Picking a crystal by its ionisation energy from films with (001) faces

Suppose we need an ionisation energy of 7.95 eV, within 0.10 eV, and have 11 films with (001) faces to choose from. Using PBE0@PBE in GPAW 26.7.0, we calculate the ionisation energy of one candidate after another. The structures themselves were relaxed with PBEsol, not with the method used for the values.

Earlier calculations give the band gap of each candidate:

| candidate | crystal structure | film | band gap (eV) |
|---|---|---|---|
| LiNbO3(001) | C2/c | 19.6 Å | 5.186 |
| AgCl(001) | – | 11 Å, Ag at the surface | 3.329 |
| TaAlO4(001) | C2/m | 12.3 Å | 6.520 |
| Na3SbSe4(001) | I-43m | 18.5 Å | 2.683 |
| MgTa2O6(001) | P4_2/mnm | 18.4 Å | 5.396 |
| NbNO(001) | P2_1/c | 10.2 Å | 3.610 |
| Ir2SbAsS2(001) | P2_1 | 11.8 Å | 1.620 |
| TaNO(001) | P2_1/c | 7.7 Å | 3.837 |
| NaPF6(001) | Fm-3m | 7.8 Å | 10.308 |
| SrF2(001) | Pnma | 14.8 Å | 8.762 |
| GeO2(001) | P4_12_12 | 9.0 Å | 4.809 |

For films with (001) faces, earlier results suggest that the ionisation energy is mostly higher when the band gap is larger. We let this guide the search.

We start with Ir2SbAsS2(001). Its ionisation energy comes out as 5.77 eV.

This lies below the target. A crystal with a larger band gap comes next, namely GeO2(001) (4.809 eV), and the result is 9.88 eV.

From the last two results, a linear estimate gives a band gap of about 3.311 eV. We take AgCl(001), the nearest remaining crystal at 3.329 eV, and get 6.97 eV.

A linear estimate from the last two results points to a band gap near 3.827 eV. The closest remaining candidate is TaNO(001), at 3.837 eV, which gives 8.03 eV.

That is close enough to the target of 7.95 eV, so this crystal is the answer.